Which of 12 crystals that contain mercury has an effective hole mass of 0.57 mₑ, within 0.02 mₑ? Candidates are calculated one at a time with r2SCAN+rVV10 in the unnamed plane-wave code.

For each candidate, the band gap is already known from earlier calculations and is shown in the table.

| candidate | band gap (eV) |
|---|---|
| Zn2HgTe3 (P1) | 0.52 |
| Cd4HgS5 (Imm2) | 1.08 |
| Zn2HgSe3 (P1) | 0.64 |
| Hg2Pb2SeS3 (R3m) | 0.83 |
| MgHgI4 (P-4m2) | 2.15 |
| ZnHgI4 (P-4m2) | 1.98 |
| HgSnPb4S6 (P-3m1) | 0.48 |
| HgPbI4 (R-3m) | 1.43 |
| HgPbS2 (P3m1) | 0.99 |
| HgSnPb4Se6 (P-3m1) | 0.42 |
| Ca3HgO4 (P4/mmm) | 0.48 |
| Mg2CdHg2Te5 (C222_1) | 1.04 |

Among crystals that contain mercury, a larger band gap has mostly gone together with a larger effective hole mass in earlier results, and the choice was made accordingly.

HgPbI4 is calculated first. Its effective hole mass is 0.89 mₑ. The value exceeds the target. Next is Zn2HgSe3, whose band gap is smaller, at 0.64 eV. The result is 0.48 mₑ. A straight line through the last two results puts the target at a band gap of about 0.81 eV. Of the crystals left, Hg2Pb2SeS3 comes nearest, at 0.83 eV, and gives 0.63 mₑ. Based on the results and the rule used to guide the search, the crystal sought should have a band gap between 0.64 eV and 0.83 eV. None of the remaining candidates falls within these limits, so the search was stopped. The nearest value came from Hg2Pb2SeS3 (0.63 mₑ).